Using UPET 0.3.1 with PET-OMAD-S, I searched for the biaxial strain in the (11-20) plane at which the volume per atom of GaP (R-3m) comes to 19.8 Å³, within 0.1 Å³. The settings we could run are -1, 0, +1 and +2 %. Nothing in between was computed.

At 0 % the result is 20.1 Å³.

The value so far is too high. Since stretching a crystal usually gives it more volume, the next run goes to -1 %, which gives 19.8 Å³.

This one is inside the tolerance, and the search ends with two runs.